The aim is to find which of 11 point defects in crystals that contain cadmium has a change in volume per atom of -2.18 %, to within 0.10 %. The change in volume per atom is calculated for one candidate at a time with AM05 in SIESTA 5.4.2. Each candidate's distance to the site's neighbours is already known from earlier work and is given in the table below.

| candidate | crystal structure | defect | mean distance to neighbours (Å) |
|---|---|---|---|
| Mg4CdAg5 | P4/mmm | 25% In | 2.96 |
| ZnCd5Se6 | R3 | In-doped, cell of 24 atoms | 2.76 |
| CdAs2 | I4_122 | 6.25% Bi | 2.84 |
| Li2CdPd | Heusler | 12.5% In | 2.71 |
| MgZn2CdO4 | Pmm2 | In-doped, −3% biaxial strain in the (100) plane, cell of 32 atoms | 2.09 |
| Li2ZnCdP2 | R3m | Al-doped, +2% biaxial strain in the (0001) plane, cell of 24 atoms | 2.49 |
| CdO | rock salt | 12.5% Cr | 2.08 |
| CsCdF3 | R-3m | Sr-doped, +3% biaxial strain in the (111) plane, cell of 40 atoms | 3.00 |
| ZnCd2Te3 | P3m1 | In-doped, cell of 24 atoms | 2.96 |
| CdS | I-4m2 | Li-doped, +2% biaxial strain in the (001) plane, cell of 32 atoms | 2.48 |
| Sr3CdF8 | Pm-3m | Hg-doped, cell of 48 atoms | 2.45 |

For point defects in crystals that contain cadmium, previous results suggest that the change in volume per atom is mostly larger when the distance to the site's neighbours is larger, and the candidates are chosen with this in mind.

1. The first candidate is Hg-doped Sr3CdF8, with a change in volume per atom of 0.46 %.
2. Since this lies above the target, the next candidate is CdO with 12.5% Cr, with a smaller distance to the site's neighbours of 2.08 Å. It gives -2.15 %.

With this result the crystal sought has been found, and the search ends.